Which biaxial strain in the (0001) plane puts the mean nearest-neighbour distance of Ge7Sn3 (R3m) at 2.5759 Å, within 0.0010 Å? Calculations with PET-OMat-S in UPET settle it. Runs are only available at 0, +0.75, +1.5 and +2.25 %.

Starting at +2.25 %: 2.5949 Å. Stretching a crystal usually moves its atoms apart. With the current value too high, that points to +1.5 %, and the run there gives 2.5883 Å.

A linear estimate from the last two runs points to about +0.09 %, so I ran the nearest setting, 0 %: 2.5758 Å. That is close enough, so the search stops after three runs.